### Share of Ta replaced by Nb required for a target density in Ta (bcc)

The share of Ta replaced by Nb that brings the density of Ta (bcc) to 14.351 g/cm³ ± 0.400 g/cm³ is sought, using PBE in VASP 6.6.1. Only the following settings are available for runs: 0, 25, 50, 75 and 100 %.

The search begins at 75 %, with a result of 10.506 g/cm³. Below target, direction unknown. Next run at 50 %: 12.496 g/cm³. From a straight line through the last two points, the target lies near 27 %. At 25 %, the nearest setting, the result is 14.473 g/cm³. The result lies within the tolerance, and no further runs are needed.